Question: at which biaxial strain in its plane does the minimum direct gap of In2SeS (single layer) reach 1.472 eV, within 0.010 eV? Calculations with PW91 in FLEUR MaX-R8.1 are used to answer it. The structures used here come from a prior relaxation with PBE. The available settings are restricted to 0, +0.5, +1 and +1.5 %.

The first run, at 0 %, gives 1.619 eV.

The first run used the outermost setting and gave a value that is too high. Only settings on one side remain, so the next run uses +0.5 %. It gives 1.548 eV.

A straight line through the two latest results gives about +1.04 %. The nearest setting that can be used is +1 %. It gives 1.471 eV.

With this result inside the tolerance of the target, the search is complete.